Using VASP with HSE06, the band gap is calculated for candidates from 16 crystals that contain tantalum, one at a time, until one reaches 4.3 eV within 0.2 eV. Each structure had already been relaxed with PBE, and these calculations were performed on the resulting geometries.

For each candidate, the mean atomic mass is available in advance, as follows.

```
candidate           mean atomic mass (u)
TaNbN2 (P-6)                       75.47
TaN (rock salt)                    97.48
Ta2O5 (Pbam)                       63.13
TaNbAg2O6 (R3)                     58.56
ScTa2AlO8 (Imm2)                   46.82
YTaO4 (P-4m2)                      55.64
TaNbSe8 (P422)                     90.56
Li5TaO5 (C2/m)                     26.88
NaLiTaNbO6 (R3)                    39.98
TaTl3Se4 (I-43m)                  138.75
CaTa2O6 (Fm-3m)                    55.33
ScTiTaO6 (P4_2nm)                  41.09
TaNbS5 (Pm)                        62.02
TaWO5 (Pmma)                       63.54
BaSrTbTaO6 (F-43m)                 66.08
TaNb3O8 (Cmmm)                     48.97
```

The choice is guided by earlier results for crystals that contain tantalum, in which a higher mean atomic mass usually accompanies a smaller band gap. The search starts with TaNbS5, which gives 0.0 eV. This is too low, so a crystal with a lower mean atomic mass comes next: Li5TaO5, whose mean atomic mass is 26.88 u. It gives 5.2 eV. Drawing a straight line through the two latest results gives a mean atomic mass of about 32.96 u. NaLiTaNbO6, with 39.98 u, is the nearest of those remaining and gives 4.6 eV. Linear estimate from the last two results: mean atomic mass about 46.53 u. Closest remaining candidate: ScTa2AlO8, at 46.82 u. Result: 4.3 eV. With this the search is complete after four runs: this is the crystal required.